At which strain along [100] under uniaxial stress does the transverse strain of W2Si3Ge (Amm2) reach 0.39 %, within 0.03 %? Calculations with PET-OMAD-S in UPET answer this. The settings open to calculation are -2.4, -1.2, +1.2 and +2.4 %, and no others.

First run at -1.2 %: 0.18 %.

So far the result is too low, and because a crystal that is stretched in one direction usually shrinks across it, the search moves to -2.4 %: 0.38 %.

This meets the target within the tolerance. The search ends after two runs.